# A search among films with (11-20) faces for a wanted electron affinity

The question is this. Which of 9 films with (11-20) faces has an electron affinity of 5.2 eV, within 0.1 eV? The electron affinity is calculated for one candidate at a time, with LDA in Quantum ESPRESSO. The band gap of each candidate is known from earlier calculations. The values are listed below.

```
candidate        crystal structure                    film  band gap (eV)
YAgSe2(11-20)                 P3m1                   4.1 Å           1.68
GaInAsP(11-20)                 R3m                   8.1 Å           1.11
Zn5TeSe4(11-20)                R3m                   4.0 Å           2.34
InBP2(11-20)                   R3m                   3.6 Å           1.13
Ga2SbP(11-20)                    –  8 Å, Sb at the surface           0.80
GaAl3As4(11-20)                R3m                   6.0 Å           0.20
LiTaO3(11-20)                  R3c                  10.2 Å           3.43
GaInAsN(11-20)                 R3m                   5.6 Å           0.23
GaInN2(11-20)                 P3m1                   6.6 Å           0.91
```

For films with (11-20) faces, earlier results indicate that the band gap and the electron affinity tend to move in opposite directions. This informs which candidate to try.

The first candidate is InBP2(11-20). Its electron affinity comes out as 4.4 eV. This is too low. The next candidate should have a smaller band gap. We take GaInAsN(11-20), with a band gap of 0.23 eV. It gives 5.0 eV. The result lies below the target. We therefore turn to a crystal with a smaller band gap: GaAl3As4(11-20), at 0.20 eV. Its value is 5.2 eV. The result matches the target of 5.2 eV. This crystal is the one sought.